Candidates: 8 crystals that contain silicon. Wanted: an elastic constant C33 of 330 GPa, tolerance 4 GPa. The elastic constant C33 is computed candidate by candidate with PET-OMat-S in UPET 0.3.1. The mean nearest-neighbour distance of each candidate is known from earlier calculations. The table below lists them.

| candidate | structure | mean nearest-neighbour distance (Å) |
|---|---|---|
| ZrHf4TiSi2O16 | P-4m2 | 1.822 |
| Co2RuSi6 | I4/mmm | 2.339 |
| Si3Pb3N8 | R3 | 1.846 |
| ZnSiO3 | R-3 | 1.833 |
| Si5Ge3Sn3C5 | R3m | 2.092 |
| NiPd2PtSi2 | P3m1 | 2.417 |
| NiRu2Si6 | I4/mmm | 2.409 |
| Rh6SiGe | P4/mmm | 2.669 |

For crystals that contain silicon, earlier results link mean nearest-neighbour distance and elastic constant C33. A larger mean nearest-neighbour distance mostly means a lower elastic constant C33. The next candidate is chosen on that basis.

The first candidate is NiRu2Si6. Its elastic constant C33 comes out as 195 GPa.

The value is too low, so the search moves to a smaller mean nearest-neighbour distance. ZrHf4TiSi2O16 has 1.822 Å, and its result is 332 GPa.

This is the crystal that was looked for. The search ends here.